The share of Cu replaced by Li at which the volume per atom of VCu3S4 (P-43m) equals 25.49 Å³, to within 0.30 Å³, is found by calculations in ABINIT 10.8.3 with PBEsol. Admissible settings: 0, 33.3, 66.7 and 100 %. No intermediate values can be computed.

The search begins at 33.3 %, where the value is 20.78 Å³.

The value is too low, and the direction is not yet known. A second run at 66.7 % gives 23.00 Å³.

The last step went the right way but not far enough, so the next run is at 100 %, further on. It gives 25.67 Å³.

The tolerance is met, so no further run is needed.